The aim of this search is to find the pressure at which the density of N (Immm) reaches 1.498 g/cm³, within 0.030 g/cm³. Each setting is checked by a calculation with HSE06+D3 in VASP. Calculations are limited to a fixed set of settings, namely 0, 1.5, 3 and 6 GPa.

A first calculation at 0 GPa yields 1.093 g/cm³. It is known that pressure raises the density. With the value so far too low, the workflow continues on the side this indicates and calculates 3 GPa, which yields 1.483 g/cm³. With this, the target of 1.498 g/cm³ is met within the tolerance, and no further runs are needed.